# Tuning the longitudinal speed of sound of ZnSiP2 (I-42d) by share of P replaced by As

The search concerns ZnSiP2 (I-42d) and asks which share of P replaced by As brings its longitudinal speed of sound to 5.32 km/s, within 0.08 km/s. The answer is obtained from PBEsol calculations in VASP. Calculations are available only at 0, 25, 50, 75 and 100 %.

A first calculation at 50 % yields 6.00 km/s. The value lies above the target, but with only one point the direction in which to proceed is undetermined. A run at 25 % gives 6.44 km/s. A straight line through the last two runs reaches the target at about 89 %. The nearest available setting lies at 100 %, where the result is 5.33 km/s. This is within the tolerance of the target, and the search ends here.